The aim is to find the pressure at which the density of TaNbCN (P3m1) reaches 11.713 g/cm³, to within 0.010 g/cm³. This is answered with SCAN calculations in VASP. Runs may be carried out at 0, 2.5, 5 and 7.5 GPa, and at no other settings.

At 0 GPa, the starting point, the result is 11.548 g/cm³. It is known that pressure raises the density. With the present value too low, the search therefore moves to 5 GPa, which returns 11.718 g/cm³.

The search therefore stops at 5 GPa, where the value of 11.718 g/cm³ meets the target of 11.713 g/cm³. In all, two runs were needed. Interpolation between the results puts the setting for exactly 11.713 g/cm³ at approximately 4.85 GPa.